Task: find the thickness of a film with (111) faces that brings the mean nearest-neighbour distance of Co (fcc) to 2.4090 Å (tolerance 0.0030 Å). Method: PBEsol, program: Quantum ESPRESSO. Only the following settings are available for calculation: 4, 8, 12 and 16 Å.

At 8 Å, the first run yields 2.3940 Å. The value is too low, and the direction is not yet known. A second run at 12 Å gives 2.4100 Å. The deviation from the target 2.4090 Å is within the tolerance. The search ends here.